### The biaxial strain in the (0001) plane that gives Zn4GaInO7 (P6_3/mmc) a chosen strain normal to the plane

The question here is at which biaxial strain in the (0001) plane the strain normal to the plane of Zn4GaInO7 (P6_3/mmc) reaches −1.0 %, within 0.2 %. It is answered with MACE-MPA-0 calculations in MACE 0.3.16. Calculations for this entry are available only at -2.4, -1.2, +1.2 and +2.4 %.

At −1.2 %, the starting point, the calculation yields 1.0 %. So far the result is too high. It is known that a crystal that is stretched in a plane usually gets thinner across it, so +2.4 % is the natural next step, and it gives −2.0 %.

A linear estimate from the last two results puts the target near +1.2 %, so the next run is at +1.2 %, the closest setting available, and gives −1.0 %. This result lies within the tolerance, and the search ends.